**Picking from crystals with the wurtzite structure the crystal closest to a target elastic constant C44**

We look among 8 crystals with the wurtzite structure for one whose elastic constant C44 is 67 GPa, to within 2 GPa. Each candidate is calculated separately with r2SCAN in VASP 6.6.1. Earlier calculations give the volume per atom for each candidate, as follows.

```
candidate,volume per atom (Å³)
ZnO,11.874
GaSb,28.824
CdS,25.471
HgS,26.195
MgO,11.734
AlSb,29.544
InAs,28.486
TaN,13.000
```

For crystals with the wurtzite structure, earlier results point one way: a larger volume per atom mostly comes with a lower elastic constant C44. The choice of candidate follows this.

First candidate: ZnO. Its elastic constant C44 comes out at 34 GPa.

The value falls short. A smaller volume per atom should help, so MgO, at 11.734 Å³. It gives 66 GPa.

This is the crystal that was sought, with a value matching 67 GPa.